We seek the pressure at which Al5NiCuPt2 (P3m1) has a mean nearest-neighbour distance of 2.4680 Å, to within 0.0010 Å, and determine it with PBE calculations in GPAW. Calculations are available only at the following settings: 0, 1.5, 3 and 4.5 GPa.

We begin at 0 GPa and obtain 2.4871 Å. It helps here to recall that pressure usually brings the atoms closer together. The value obtained so far is too high, so the next run uses 3 GPa, on the side this indicates, and yields 2.4683 Å. The target of 2.4680 Å is thus met within the tolerance, and the search ends.